This search covers 11 crystals with the wurtzite structure. It looks for a maximum zone-centre phonon frequency without LO shift of 710.32 cm⁻¹, within 30.00 cm⁻¹. Each run is a PET-OMAD-S+D3(BJ) calculation in UPET 0.3.1 for a single candidate.

The following table gives each candidate with its mean atomic mass, known beforehand.

<table>
<tr><th>candidate</th><th>mean atomic mass (u)</th></tr>
<tr><td>GaN</td><td>41.9</td></tr>
<tr><td>InSb</td><td>118.3</td></tr>
<tr><td>InP</td><td>72.9</td></tr>
<tr><td>BN</td><td>12.4</td></tr>
<tr><td>BeO</td><td>12.5</td></tr>
<tr><td>CdSe</td><td>95.7</td></tr>
<tr><td>InN</td><td>64.4</td></tr>
<tr><td>AlN</td><td>20.5</td></tr>
<tr><td>InAs</td><td>94.9</td></tr>
<tr><td>GaAs</td><td>72.3</td></tr>
<tr><td>GaSb</td><td>95.7</td></tr>
</table>

Among crystals with the wurtzite structure, a higher mean atomic mass mostly goes with a lower maximum zone-centre phonon frequency without LO shift. Earlier results show this. The search uses it as a guide.

The first candidate is GaAs. Its maximum zone-centre phonon frequency without LO shift comes out as 266.05 cm⁻¹.

The last result is too low. A crystal with a lower mean atomic mass is next. This is BeO, with a mean atomic mass of 12.5 u. It gives 876.04 cm⁻¹.

The target should lie near a mean atomic mass of 28.7 u, by a straight line through the last two results. AlN has 20.5 u, the nearest value left. The calculation gives 727.19 cm⁻¹.

This crystal matches the target of 710.32 cm⁻¹. The search is complete after three runs.